Finding the biaxial strain in the (0001) plane at which the density of states near the Fermi level of Mg6BiAs3 (R-3m) is 0.122 states/eV per atom, within 0.008 states/eV per atom, took several PBE calculations in CP2K 2026.2, which I describe below. Before these calculations, the structures were relaxed with PBEsol. I should add that I can only run the calculations at -1.5, -0.75, 0, +0.75 and +1.5 % and at nothing in between.

The first run, at 0 %, gave 0.164 states/eV per atom. Since the result was too high and one point alone gives no direction, I added a run at -0.75 %, which came out at 0.123 states/eV per atom. Since this lies within the tolerance, the search was complete after two runs.